Tuning the volume per atom of AlGa3In2Sb6 (P3m1) by biaxial strain in the (0001) plane

Runs with PET-MAD-S 1.6 in UPET are used to find the biaxial strain in the (0001) plane at which AlGa3In2Sb6 (P3m1) reaches a volume per atom of 30.80 Å³. A deviation of up to 0.04 Å³ is accepted. The settings available for runs are -0.5, 0, +0.5 and +1 %, and no others.

At +0.5 %, the first run yields 31.25 Å³.

The value so far is too high. We know that stretching a crystal usually gives it more volume. This points to 0 % as the next setting. It gives 31.00 Å³.

By a linear estimate, the target lies at about −0.40 %. The next run is at −0.5 %, the nearest available setting. It yields 30.77 Å³.

The tolerance is met, so the search ends. It took three runs in total.